The mean nearest-neighbour distance of Sr2CrFeSe6 (Fm-3m) should come to 2.67 Å, within 0.01 Å. The question is which pressure achieves this. Runs with MACE-MPA-0 in MACE are used to find out. The search is limited to 0, 2, 4 and 8 GPa. Runs cannot be made at any other setting.

The opening run uses 2 GPa. It yields 2.62 Å. So far the result is too low. Since pressure usually brings the atoms closer together, the search moves to 0 GPa. That run gives 2.67 Å. The target is met. The search ends here, after two runs.